I went looking among 11 sheets that contain indium for one with an ionisation energy of 8.04 eV (tolerance 0.03 eV), running GPAW 26.7.0 with HSE06@PBE on one candidate after another. The crystal structures I started from were relaxed with r2SCAN+D3(BJ).

I already had the band gap of every candidate from previous calculations, listed below.

| candidate | form | band gap (eV) |
|---|---|---|
| Ga2In4TeSe5 | single layer | 1.834 |
| InTe | single layer | 2.182 |
| In2Se3 | 2 layers | 1.519 |
| Ga3InSe4 | 2 layers | 2.060 |
| GaIn3Te4 | single layer | 2.006 |
| GaIn2Se3 | single layer | 2.453 |
| InSe | 4 layers | 1.929 |
| InBr3 | 2 layers | 3.934 |
| Ga5InTe6 | single layer | 2.035 |
| Ga3In3Se4S2 | single layer | 2.419 |
| InS | 2 layers | 2.178 |

From what we already know about sheets that contain indium, a higher ionisation energy usually comes with a larger band gap. That guided the next pick.

1. The first candidate was Ga2In4TeSe5. Its ionisation energy is 5.93 eV.
2. Too low. Next I took InBr3, whose band gap is larger (3.934 eV), and got 8.06 eV.

That makes this the crystal I was after, matching 8.04 eV closely enough.